Target: a Poisson's ratio of 0.400 for CuBr (zinc blende), within 0.001, to be reached by adjusting the pressure. Runs use PBEsol in VASP. We can run at 0, 0.5, 1, 1.5 and 2 GPa, nothing in between.

The first run, at 0 GPa, gives 0.394.

First run at an end of the range: too low. Remaining settings all lie on one side, and 0.5 GPa is next, with 0.399. Target reached within the tolerance after two runs, so no further runs are needed.